Target: a volume per atom of 22.559 Å³ for Zn3HgSe2S2 (Amm2), within 0.040 Å³. Parameter: biaxial strain in the (010) plane. Method: PBEsol in VASP 6.6.1. Permitted settings for the runs: -1, 0, +1 and +2 %.

The search starts at 0 %, with a result of 22.279 Å³. So far the value is too low. It is known that stretching a crystal usually gives it more volume. The next setting is therefore +1 %, which gives 22.539 Å³. The deviation from the target is within the tolerance, which ends the search.